This page tracks a search for the strain along [010] under uniaxial stress that brings the density of W2MoSi6 (Fmmm) to 8.500 g/cm³ within 0.007 g/cm³, with each run done in VASP at the PBE level. The calculations can only be carried out at -0.8, 0, +0.8 and +1.6 %, so the answer has to come from among these settings.

The search begins at 0 %, where the value is 8.546 g/cm³. Our current value is too high. Physics points the way here: stretching a crystal usually lowers its density. Following that, we moved to +1.6 % and obtained 8.458 g/cm³.

Fitting a straight line through the two most recent results gives about +0.84 %, and the nearest setting, +0.8 %, yields 8.502 g/cm³. This lies within the tolerance of the target, so the search ends here, after three runs.

The table below lists every run described above, in the order they were carried out.

```
strain (%)  density (g/cm³)
0                     8.546
1.6                   8.458
0.8                   8.502
```